At which biaxial strain in the (0001) plane does InAlN2 (P3m1) have a density of 5.523 g/cm³? A deviation of up to 0.010 g/cm³ is accepted. The search uses PBEsol calculations run in Quantum ESPRESSO. Runs are possible only at the following settings: -1.6, -0.8, 0, +0.8 and +1.6 %.

A first run at -1.6 % gives 5.587 g/cm³. Status: the value is too high. Known relation: stretching a crystal usually lowers its density. Next setting: 0 %. Result: 5.459 g/cm³.

By a straight line through the last two points, the target lies near -0.80 %. -0.8 % is the nearest setting available. It yields 5.522 g/cm³. The condition is fulfilled. No further runs are needed.